The aim is to locate the pressure for which Co3Ru2Si10 (R-3m) has a lattice parameter c of 49.0937 Å, accurate to 0.0300 Å, and VASP calculations at the r2SCAN level serve this purpose. In practice this question can only be addressed at 0, 2.5, 5, 7.5 and 10 GPa, since these are the only settings at which runs are possible.

The opening run is made at 0 GPa and returns 49.2950 Å.

The result so far was too high, and since pressure usually shortens the lattice parameters, the next run used 2.5 GPa, which gave 49.1078 Å. This value is within the tolerance of the target, so no further runs were needed, and the search was complete after two runs.